Tuning the film height of MoTeSe (single layer) by biaxial strain in its plane

The biaxial strain in its plane giving a film height of 3.534 Å ± 0.006 Å for MoTeSe (single layer) is sought. Runs are made with PBEsol in VASP. No settings other than -2.4, -1.2, 0, +1.2 and +2.4 % can be run.

A first run at 0 % gives 3.474 Å.

The value is below the target. A second run at +2.4 % is made to find the direction and gives 3.413 Å.

The last two runs, joined by a straight line, put the target near −2.4 %. At −2.4 %, the nearest available setting, 3.538 Å is obtained.

The result lies within the tolerance of the target, so the search was ended after three runs.